PBEsol calculations in FLEUR locate the share of N replaced by C that gives NbN (NiAs type) a density of states near the Fermi level of 0.212 states/eV per atom, within 0.010 states/eV per atom. The structures are relaxed with PBE first and then used as they are. We can run calculations only at 0, 12.5, 50, 87.5 and 100 %.

The first run, at 87.5 %, gives 0.461 states/eV per atom.

That lies above the target. One run cannot show which way to move, so the next run goes to 100 % and gives 0.490 states/eV per atom.

The last step goes the wrong way, so the next run moves to the other side, 50 %. It gives 0.414 states/eV per atom.

The direction is right and the step too small. A run further on, at 12.5 %, yields 0.273 states/eV per atom.

We need to go further in the same direction and run 0 %, which returns 0.217 states/eV per atom.

This is close enough to 0.212 states/eV per atom to meet the tolerance, so no further runs follow.

All runs described so far appear in the table below in the order they were made.

| share replaced (%) | DOS within 0.4 eV of the Fermi level (states/eV per atom) |
|---|---|
| 87.5 | 0.461 |
| 100 | 0.490 |
| 50 | 0.414 |
| 12.5 | 0.273 |
| 0 | 0.217 |